Calculations with PBEsol in the unnamed plane-wave code were used to find the share of Si replaced by Ge that brings the density of SiO2 (P6_3/mmc) to 1.9 g/cm³ within 0.1 g/cm³. The computed settings are restricted to 0, 25, 50, 75 and 100 %.

The initial calculation at 50 % yields 2.4 g/cm³.

Too high. With only one run, the direction is unknown, so 0 % was tried next. The result is 1.9 g/cm³.

This value lies within the tolerance of the target, and the search stops here.